Finding the biaxial strain in the (001) plane that gives HfTi2CN2 (I4mm) a chosen in-plane stress

The aim is to find the biaxial strain in the (001) plane at which HfTi2CN2 (I4mm) has an in-plane stress of 7.7 GPa, within 2.0 GPa. The runs use PET-MAD-S 1.6 in UPET. The possible settings are -2.4, -1.2, +1.2 and +2.4 %. Values between them were not calculated.

A first calculation at −2.4 % yields −17.4 GPa.

The result so far was too low. Since more stretching needs more tensile stress, the next run used −1.2 %. It gave −8.1 GPa.

By a linear estimate, the target lies at about +0.8 %. The run is made at +1.2 %, the nearest possible setting. It yields 6.9 GPa.

This is within the tolerance, and the search ended.